### Search over pressure for the lattice parameter a of Si4Ge3Pb2C3 (P3m1)

Goal: find the pressure at which the lattice parameter a of Si4Ge3Pb2C3 (P3m1) reaches 3.3949 Å, within 0.0010 Å. Calculated with rev-vdW-DF2 in VASP 6.6.1. The available settings are 0, 0.5, 1 and 1.5 GPa. Nothing in between can be run.

First calculation at 0 GPa gives 3.4187 Å. Value too high at this point. Pressure usually shortens the lattice parameters, so we try 0.5 GPa next. The run gives 3.4103 Å.

A line through the last two points hits the target near 1.42 GPa. Closest option is 1.5 GPa. Got 3.3949 Å. The result is within the tolerance. The search is finished after three runs.